### Searching among crystals of space group P-4m2 for a target maximum zone-centre phonon frequency without LO shift

The task is to find, among 9 crystals of space group P-4m2, a crystal whose maximum zone-centre phonon frequency without LO shift is 364.33 cm⁻¹, within 10.00 cm⁻¹. Each candidate is calculated in turn with PET-OMAD-S+D3(BJ) as implemented in UPET 0.3.1.

As a guide, the known values of the mean atomic mass are listed below for each candidate.

```
candidate    mean atomic mass (u)
Al2AsP                      39.96
GaBN2                       27.14
GaAlSb2                     85.06
Al2SbAs                     62.66
GaBAs2                      57.59
Ga2SbAs                     84.03
AlGa2In3As6                 80.03
AlInP2                      50.94
GaInP2                      61.62
```

Earlier results for crystals of space group P-4m2 show a tendency for the maximum zone-centre phonon frequency without LO shift to be lower when the mean atomic mass is higher. This is used to guide the selection. We start with GaBAs2, which gives 612.80 cm⁻¹. Because this is too high, the search moves to AlGa2In3As6, a crystal with a higher mean atomic mass of 80.03 u. Its result is 362.60 cm⁻¹. This crystal is therefore the one that was sought, and the search ends after two runs.